At which biaxial strain in the (11-20) plane does MgAl2C2 (P-3m1) reach a minimum direct gap of 3.77 eV, within 0.01 eV? We answer this with HSE06 calculations in VASP. Before these calculations, the crystal structures were relaxed with PBEsol. Runs can only be done at -2.4, -1.6, -0.8 and 0 %.

At 0 %, the first result is 3.89 eV. Since the opening run used a limiting setting and its value was too high, only one side is left to try. Running -0.8 % next gives 3.84 eV. Linearly, the last two runs point to about -1.92 %. Running at -1.6 %, the nearest available, yields 3.77 eV. This lies within the tolerance of the target, so the search ends after three runs.